This part of the report searches 10 crystals of space group Pmc2_1 for one with a band gap of 4.650 eV, within 0.100 eV, and the band gap of each candidate is calculated in turn with r2SCAN+D3(BJ) in GPAW 26.7.0. These calculations start from crystal structures which had been relaxed with PBEsol beforehand.

Each candidate is listed below together with its mean atomic mass, which was known in advance.

| candidate | mean atomic mass (u) |
|---|---|
| GaAlAs2 | 62 |
| Al2AsP | 40 |
| Ga2AsN | 57 |
| GaInAsN | 68 |
| GaAlN2 | 31 |
| In2AsN | 80 |
| AlBN2 | 16 |
| GaAlP2 | 40 |
| InAlN2 | 42 |
| AlGaAsP | 51 |

Earlier results for crystals of space group Pmc2_1 show that those with a higher mean atomic mass mostly have a smaller band gap, and this trend was used to guide the choice of candidates. The search begins with In2AsN, for which the calculation gives 0.000 eV. Because the last result is too low, GaAlN2 was taken next, as its mean atomic mass of 31 u is lower, and the calculation gives 3.670 eV. A straight line through the last two results puts the target at a mean atomic mass of about 18 u. Of the remaining candidates, AlBN2 comes closest with 16 u, and it gives 4.670 eV. This value is sufficiently close to the target, so this crystal is the one the search was aiming for.